# Screening of crystals that contain germanium by band gap

The question is which of 11 crystals that contain germanium has a band gap of 5.85 eV, within 0.20 eV. Candidates were calculated one after another with HSE03 using VASP 6.6.1. Relaxation of the crystal structures had been carried out with PBE before these calculations.

The candidates are listed below together with their known mean atomic mass.

```
candidate            mean atomic mass (u)
Cs2GePbCl6 (P4/mmm)                 75.84
GeSnO3 (Amm2)                       47.87
SiGeO4 (P2)                         27.45
Si3Ge5 (P-43m)                      55.93
Ge3Sn3N8 (R-3m)                     49.01
Si2GeO6 (C2)                        24.98
SiGe (P-3m1)                        50.36
SiGeO4 (P2/c)                       27.45
SiGe (P3m1)                         50.36
Sc2GeTe2Se2 (Imm2)                  82.24
HfGeO4 (Cmmm)                       52.52
```

The selection was guided by earlier results for crystals that contain germanium, in which a higher mean atomic mass is mostly accompanied by a smaller band gap.

The first candidate is HfGeO4, whose band gap was calculated as 2.91 eV. This result is too low, so a candidate with a lower mean atomic mass was taken next: Si2GeO6, with a mean atomic mass of 24.98 u. It gave 6.20 eV. A crystal with a higher mean atomic mass was needed after this high value, and SiGeO4 (P2), at 27.45 u, was calculated, giving 5.75 eV. With this, the sought crystal was found after three runs in total.